### Control of the density of Ti2I3Cl3 (Pm) through the share of I replaced by Br

The aim was a density of 3.598 g/cm³ for Ti2I3Cl3 (Pm), within 0.030 g/cm³, by varying the share of I replaced by Br. Calculations used PBE+D3(BJ) in GPAW. Only 0, 33.3, 66.7 and 100 % are available as settings for the runs.

Starting at 33.3 %, we obtain 3.905 g/cm³. Since the result is too high, we tried 66.7 % to see the trend. It gives 3.776 g/cm³. The step was in the right direction but too short. A run at 100 % gives 3.605 g/cm³. The result is close enough to 3.598 g/cm³, so no further runs were needed.

The table summarizes the runs described above in chronological order.

```json
[
  {"share replaced (%)": 33.3, "density (g/cm³)": 3.905},
  {"share replaced (%)": 66.7, "density (g/cm³)": 3.776},
  {"share replaced (%)": 100, "density (g/cm³)": 3.605}
]
```